We want to know at what pressure the band gap of Rb2Se (antifluorite) comes to 1.910 eV, give or take 0.020 eV. To find out, we run PBE in PySCF 2.15.1. The geometries come from an earlier relaxation with r2SCAN. Calculations are limited to this set: 0, 1, 2 and 4 GPa.

The first setting is 0 GPa, which gives 1.804 eV.
The first run used the setting at one end of the range, and its result was too low. That leaves only the settings on one side, so the next run uses 2 GPa, which gives 1.997 eV.
The linear estimate from the last two runs is about 1.1 GPa. At 1 GPa, the nearest available setting, we get 1.911 eV.
This is within the tolerance of the target, so the search stops here.

All runs from this page are collected below, in the order in which they were done.

<table>
<tr><th>pressure (GPa)</th><th>band gap (eV)</th></tr>
<tr><td>0</td><td>1.804</td></tr>
<tr><td>2</td><td>1.997</td></tr>
<tr><td>1</td><td>1.911</td></tr>
</table>